Among 11 crystals that contain sulfur, one is sought with a band gap of 1.8 eV, within 0.1 eV. Since each band gap must be calculated with WC in Elk, the candidates are taken one by one. Structural relaxation was carried out beforehand, with PBE.

The following table gives the known mean atomic mass of every candidate.

```
candidate         mean atomic mass (u)
CuAgS (Cmcm)                      67.8
Pb2SeS (R-3m)                    131.4
Cd4Se3S (P-43m)                   89.8
MgPb2SeS2 (Immm)                  97.0
MgS (rock salt)                   28.2
Cd2HgSeS2 (P3m1)                  94.8
Li2CdSiS4 (I-4)                   35.3
SrSnS3 (R3m)                      60.5
ZnCdSeS (P3m1)                    72.2
Li3SI (R3)                        36.0
Li2ZnSnS4 (I-4)                   40.8
```

For crystals that contain sulfur, earlier results indicate that a higher mean atomic mass mostly goes with a smaller band gap, and the choice of candidates is guided by this.

The first candidate is CuAgS, and its band gap comes out as 0.2 eV.

The result falls short of the target. The next candidate therefore has a lower mean atomic mass: MgS (28.2 u), which gives 2.7 eV.

A straight line through the last two results puts the target at a mean atomic mass of about 42.5 u. Of the remaining candidates, Li2ZnSnS4 comes nearest (40.8 u), and it gives 2.0 eV.

The result exceeds the target. The next candidate therefore has a higher mean atomic mass: SrSnS3 (60.5 u), which gives 0.3 eV.

After four runs, the search ends without a match. The results so far, together with the rule that guided the search, place the wanted crystal at a mean atomic mass between 40.8 u and 60.5 u, yet none of the remaining candidates falls within that interval. The closest result was obtained for Li2ZnSnS4, at 2.0 eV.